Target: an electron affinity of 5.0 eV for BiSbTe3 (single layer), with a tolerance of 0.1 eV. We vary the biaxial strain in its plane and calculate each case with LDA in Quantum ESPRESSO 7.5. Only 0, +0.8, +1.6 and +3.2 % are possible settings for a run here.

Run one, at 0 %: 4.6 eV. The first run used a setting at the end of the range. Its result was too low. Only settings on one side remain. The next run uses +0.8 %. It gives 4.7 eV.

Fit a straight line to the last two results and the target lands at roughly +3.20 %. At +3.2 %, the nearest setting, we get 5.0 eV. This is close enough to 5.0 eV, within the tolerance. The search ends after three runs.